This search asks which of 16 crystals of four elements reaches a mean nearest-neighbour distance of 2.24 Å, with a tolerance of 0.03 Å. The calculations use PBE in VASP and treat the candidates one by one. The following table lists the candidates together with their mean atomic mass, which is already known.

```
candidate    structure  mean atomic mass (u)
Sr6SnPbO2        Fm-3m                 88.36
Na3Bi2PS6        P-3m1                 59.19
Mg2ZnHgTe4         R3m                103.12
MgCo6Si3Ge3      P-6m2                 52.31
LiTlSnP2         P-4m2                 78.40
BaSr3Hf4O12      Im-3m                 65.31
MgZn3Cd2O6          Pm                 45.10
LaNbPb2O6         Amm2                 74.22
Co3PdSi2Ge2         Pm                 60.58
Sc4GeSnTe8        C222                 99.43
Cs2NaGaF6        Fm-3m                 47.25
MgZnTe2O8           P2                 39.41
MgZrIr6Si4      P6/mmm                115.10
LuAl2GaS6           R3                 49.10
TaNbMo2P4         P3m1                 73.71
Ba2TiCrO6       P4/mmm                 47.05
```

For crystals of four elements, earlier results suggest that a higher mean atomic mass usually goes together with a larger mean nearest-neighbour distance. This gives us a useful hint about which candidate to try next. Our first choice is LuAl2GaS6. Its mean nearest-neighbour distance turns out to be 2.42 Å. The result is too high. Following our rule, we turn to MgZnTe2O8, which has a lower mean atomic mass of 39.41 u, and obtain 1.94 Å. From a linear estimate based on the last two results, the target lies at a mean atomic mass of about 45.47 u. Among those left, MgZn3Cd2O6 is nearest (45.10 u) and gives 2.09 Å. To bring the value up toward the target, we pick a crystal with a higher mean atomic mass, namely Cs2NaGaF6 with 47.25 u. It yields 2.24 Å. Since this result falls within the tolerance, we have found the crystal that matches 2.24 Å, after four runs.